Which of 10 crystals that contain copper has a mean nearest-neighbour distance of 2.69 Å, within 0.02 Å? We calculate the mean nearest-neighbour distance one candidate at a time with MACE-MPA-0 in MACE.

The mean atomic mass is already known for every candidate and is listed in the table below.

| candidate | mean atomic mass (u) |
|---|---|
| CuRu2Sn (Heusler) | 96 |
| Ga2Cu2TeS3 (C2) | 61 |
| AlCuS2 (R3m) | 39 |
| Ba2LuCu3O7 (Pmmm) | 58 |
| CdCu2SiSe4 (Pmn2_1) | 73 |
| In2Ni3Cu (P-6m2) | 78 |
| Cu6RhIr (P-6m2) | 85 |
| InCuGeSnO6 (R3) | 47 |
| CuPt2 (I4/mmm) | 151 |
| Zr4Cu3Ir (P4/mmm) | 93 |

Among crystals that contain copper, a higher mean atomic mass has mostly gone with a larger mean nearest-neighbour distance in earlier results, which helped direct the search.

The first candidate is Ba2LuCu3O7, whose mean nearest-neighbour distance comes out as 2.08 Å.

This is too low, so a crystal with a higher mean atomic mass comes next: CuPt2, whose mean atomic mass is 151 u. It gives 2.68 Å.

The search thus ends with this crystal as the one that was sought.